A crystal with a set volume per atom, sought among crystals that contain oxygen

The task is to find, among 10 crystals that contain oxygen, a crystal whose volume per atom is 8.165 Å³, with a tolerance of 0.100 Å³. Each candidate is calculated in turn using PBEsol in VASP. The mean atomic mass is already known for every candidate and is listed in the table below.

| candidate | mean atomic mass (u) |
|---|---|
| CdCuO2 (P2_1/m) | 52.0 |
| Zr2N2O (Pnma) | 45.3 |
| SrCa2Zr2Nb2O12 (R-3m) | 38.3 |
| NiO (zinc blende) | 37.3 |
| Y4ZnP4O (P-43m) | 56.1 |
| HfSn3O8 (C222) | 55.2 |
| Li2NiCuO4 (I-4m2) | 25.0 |
| NbInPb2O6 (Amm2) | 71.8 |
| NbBiO4 (Cmmm) | 61.0 |
| Zn3SnO4 (Cm) | 47.4 |

Earlier results for crystals that contain oxygen show that those with a higher mean atomic mass mostly have a larger volume per atom. This guides the choice of the next candidate. The search begins with NbBiO4, for which the calculation gives 14.010 Å³. That is too high, so the next candidate is a crystal with a lower mean atomic mass: NiO, whose mean atomic mass is 37.3 u. It gives 10.644 Å³. Since the value exceeds the target, the next candidate should have a lower mean atomic mass. This is Li2NiCuO4, at 25.0 u, which yields 8.216 Å³. This crystal is therefore the one we were looking for, and no further candidates need checking.